Using UPET with PET-OMat-S, a series of runs is made to locate the biaxial strain in the (0001) plane at which the density of HfZnCdGeO6 (R3) matches 7.601 g/cm³ to within 0.009 g/cm³. Only the settings 0, +0.75, +1.5 and +2.25 % are available for these runs.

The first run, at 0 %, gives 7.655 g/cm³. The value so far is too high. Since stretching a crystal usually lowers its density, the next setting lies on the side this indicates, and +1.5 % gives 7.538 g/cm³. The last two points, joined by a straight line, meet the target at around +0.69 %. Taking the nearest available setting, +0.75 %, the result is 7.596 g/cm³. The result is within tolerance, which concludes the search.